This search aims to find which of 13 films that contain tin reaches a density of states near the Fermi level of 0.453 states/eV per atom, to within 0.020 states/eV per atom. The calculations use WC in SIESTA, one crystal after another.

Previous calculations supply the starting point here, namely the mean nearest-neighbour distance of each candidate:

```
candidate          crystal structure                     film  mean nearest-neighbour distance (Å)
Cs2BaZn6Sn6(100)                   –   7 Å, Cs at the surface                                2.885
Cu3Sn(100)                      Pmmn                    8.5 Å                                2.608
ZnSnTeC(11-20)                   R3m                    5.7 Å                                2.112
BaNa2Zn6Sn6(100)                   –   7 Å, Na at the surface                                2.853
Rb2BaZn6Sn6(100)                   –   7 Å, Rb at the surface                                2.887
Si3Sn3S2O10(010)                   –   10 Å, S at the surface                                1.904
CuAuSn2(10-10)                 P-3m1                   14.7 Å                                2.651
BaZn2Sn2(100)                      –   7 Å, Ba at the surface                                2.885
PtSn2(111)                  fluorite                    7.4 Å                                2.791
Cu2SnTe3(010)                   Imm2                   19.3 Å                                2.593
Ag3Sn(0001)                 P6_3/mmc                    9.5 Å                                2.932
Si3Sn3Se2O10(010)                  –  10 Å, Se at the surface                                1.911
Nb3Si3SnAs2(100)                   –  10 Å, Sn at the surface                                2.594
```

Past results for films that contain tin suggest that a larger mean nearest-neighbour distance mostly comes with a higher density of states near the Fermi level. The search leans on that tendency when picking candidates.

The calculation begins with PtSn2(111) and returns 0.514 states/eV per atom. That is too high, so the next candidate should have a smaller mean nearest-neighbour distance: CuAuSn2(10-10), with 2.651 Å. It gives 0.452 states/eV per atom. With that, the target of 0.453 states/eV per atom is met within the tolerance, and the search has found its crystal after two runs.